Identifying a crystal with a specified band gap among crystals that contain germanium

We looked for a band gap of 2.8 eV, within 0.2 eV, among 8 crystals that contain germanium. One candidate at a time was calculated with PBEsol in GPAW. All structures were first relaxed with PBE, a method other than the one used here. The table below gives the known mean atomic mass for each candidate.

```
candidate,structure,mean atomic mass (u)
Zn3Ge3Sb4F4,Imm2,69.8
CdSiGe2S5,Cm,49.6
SrGeN2,P4/nmm,47.1
SiGeO4,F222,27.5
GeC2O6,C222,21.4
YMn6Ge6,P6/mmm,65.7
GeSnO4,Cmmm,42.6
W2MoSi3Ge3,C2,85.1
```

The search is guided by a trend seen in earlier results for crystals that contain germanium. In these, a higher mean atomic mass is mostly accompanied by a smaller band gap.

The first candidate was SrGeN2, with a band gap of 0.0 eV. To raise the result, the next candidate needed a lower mean atomic mass. GeC2O6, with 21.4 u, gave 4.0 eV. Drawing a straight line through the last two results gives a mean atomic mass of about 29.1 u for the target. We chose SiGeO4, at 27.5 u, and obtained 3.9 eV. With the result above the target, we turned to GeSnO4, whose mean atomic mass of 42.6 u is higher. It yielded 0.6 eV. After four runs, no candidate met the search criterion. The values obtained, together with the selection rule, place the mean atomic mass of the sought crystal between 27.5 u and 42.6 u. No remaining untested crystal has a mean atomic mass in that range. The nearest value, 3.9 eV, was obtained for SiGeO4.